Our task is to find, among 9 crystals with the half-Heusler structure that contain bismuth, a crystal with a Debye temperature of 247.7 K, within 3.0 K. Each candidate gets its own PBEsol calculation in GPAW.

Earlier calculations tell us the mean nearest-neighbour distance of all the candidates. Let us write them down.

```
candidate  mean nearest-neighbour distance (Å)
VFeBi                                    2.540
YPdBi                                    2.868
TiCoBi                                   2.576
LuNiBi                                   2.730
ScNiBi                                   2.667
LiCdBi                                   2.940
YPtBi                                    2.876
YNiBi                                    2.765
NbFeBi                                   2.602
```

We lean on a trend from earlier results. In crystals with the half-Heusler structure that contain bismuth, the ones with a larger mean nearest-neighbour distance mostly show a lower Debye temperature, and that tells us where to look.

We try LuNiBi first and find 267.3 K. Since we're above the target, we try YNiBi, with its larger mean nearest-neighbour distance of 2.765 Å. It gives 293.8 K. The result for YNiBi moves away from the target, against the rule of thumb, so mean nearest-neighbour distance is not all that matters. We keep searching. Since we're above the target, we try YPtBi, with its larger mean nearest-neighbour distance of 2.876 Å. It gives 232.6 K. If we draw a straight line through the last two points, the target sits near a mean nearest-neighbour distance of 2.849 Å. The closest remaining candidate is YPdBi, at 2.868 Å, and it gives 247.1 K. Here we find it: this is the crystal we are after.